The task is to find the pressure at which the maximum atomic spin moment of MnNi (CsCl type) reaches 3.808 μB, within 0.007 μB, using r2SCAN calculations in VASP 6.6.1. Only the settings 0, 4, 8 and 16 GPa were available for the runs.

Starting at 0 GPa, the calculation gives 3.841 μB. A value above the target came from the very first run, which used an extreme setting. Only the settings on the opposite side are left, and 8 GPa is tried next, giving 3.770 μB. Drawing a straight line through the last two results puts the target at about 3.7 GPa. Of the available settings, 4 GPa is nearest, and it gives 3.805 μB. This is within the tolerance, and the search ends after three runs.

For reference, each run described above appears in the following table, in order of execution.

```
pressure (GPa)  max. spin moment of an atom (μB)
0                                          3.841
8                                          3.770
4                                          3.805
```